**The film height of Tl2O (sheet) as a function of share of O replaced by N**

The aim is to determine at which share of O replaced by N the film height of Tl2O (sheet) reaches 3.141 Å, within 0.005 Å. This is addressed with calculations at the PBEsol level in the unnamed plane-wave code. Calculations are available only at 0, 6.25, 11.11 and 25 %.

The search begins at 11.11 %, where the result is 3.074 Å.

This is below the target. As a single run does not show which direction to take, a second run is made at 6.25 %. It gives 3.073 Å.

As the last step increased the deviation from the target, the direction is reversed. The calculation at 25 % yields 3.140 Å.

This satisfies the tolerance. The search therefore ends, having required three runs in total.